### Tuning the volume per atom of ZnCd2Te2Se (Imm2) by biaxial strain in the (100) plane

We search for the biaxial strain in the (100) plane that brings the volume per atom of ZnCd2Te2Se (Imm2) to 31.204 Å³ within 0.050 Å³, using r2SCAN in GPAW. Runs are available at 0, +1, +2 and +3 % and at no other setting.

Our first run uses 0 % and returns 30.524 Å³. With the value too low, the study turns to the side that the physics favours, because stretching a crystal usually gives it more volume. It runs +1 % and obtains 30.872 Å³. The linear estimate from the last two runs points to about +2.0 %, so we run at +2 %, the closest available setting. It yields 31.238 Å³. The setting +2 % gives 31.238 Å³ and so meets the target. We stop after three runs.

The table below lists every run described above, in the order we carry them out.

| strain (%) | volume per atom (Å³) |
|---|---|
| 0 | 30.524 |
| 1 | 30.872 |
| 2 | 31.238 |